Using PBEsol in VASP 6.6.1, we searched for the strain along a shortest lattice vector under uniaxial stress giving a band gap of 0.739 eV for Bi5SbTe8Se (single layer), to within 0.004 eV. Only the settings -0.75, 0, +0.75 and +1.5 % were accessible to the calculations.

A first run at 0 % gave 0.732 eV. Too low, with no direction known from one run: the next run was at -0.75 % and gave 0.750 eV. No setting met the tolerance. The target of 0.739 eV lay between the results for -0.75 % and 0 %, which are neighbouring settings, but neither was close enough. The closest was 0 %, at 0.732 eV, and a straight line between the two results reached the target at about -0.29 %.